## Finding a crystal with a set change in volume per atom among point defects in crystals that contain arsenic

The question is which of 10 point defects in crystals that contain arsenic has a change in volume per atom of 6.9 %, within 0.3 %. I answer it by calculating the candidates one after another with LDA in Quantum ESPRESSO. I start from earlier calculations, which give the distance to the site's neighbours for every candidate:

| candidate | crystal structure | defect | mean distance to neighbours (Å) |
|---|---|---|---|
| AlGaIn2As4 | R3m | Si-doped, cell of 32 atoms | 2.43 |
| As | R-3m | 12.5% Pb, +2.4% biaxial strain in the (0001) plane | 2.75 |
| Al2InAsN2 | I-4m2 | Zn-doped, cell of 30 atoms | 2.06 |
| TiAsCl | P3m1 | 25% S, −1% biaxial strain in the (0001) plane | 2.39 |
| Al2In2As3P | Pm | 25% Pb | 2.75 |
| Al2Ga2AsN3 | Cm | 25% Pb | 2.35 |
| Ga6As5P | P3m1 | Hg-doped, cell of 36 atoms | 2.52 |
| AlGa2AsP2 | P3m1 | Pb-doped, cell of 24 atoms | 2.65 |
| Ga5As3P2 | I-4m2 | Si-doped, cell of 30 atoms | 2.37 |
| Al2AsP | P-4m2 | Se-doped, cell of 32 atoms | 2.52 |

To choose the next candidate, I relied on earlier results for point defects in crystals that contain arsenic: in these, a larger distance to the site's neighbours mostly comes with a larger change in volume per atom.

Starting with TiAsCl with 25% S, I get -1.8 % for the change in volume per atom. The value is below the target. I therefore chose As with 12.5% Pb, with its larger distance to the site's neighbours of 2.75 Å, and got 6.9 %. The calculation for As with 12.5% Pb gives 6.9 %, which meets the target. I needed two runs.